Targeting a prescribed bulk modulus of GaSb (zinc blende) via the share of Ga replaced by Al

At which share of Ga replaced by Al does GaSb (zinc blende) attain a bulk modulus of 52.0 GPa (tolerance 0.3 GPa)? This is addressed with PBE+D3(BJ) calculations performed in VASP. Calculations are available only at the following settings: 0, 25, 50, 75 and 100 %.

At 50 %, the initial calculation yields 52.9 GPa. This is above the target. A second run at 25 % establishes the direction and gives 52.1 GPa. As this is within tolerance of the target value, no further runs are needed.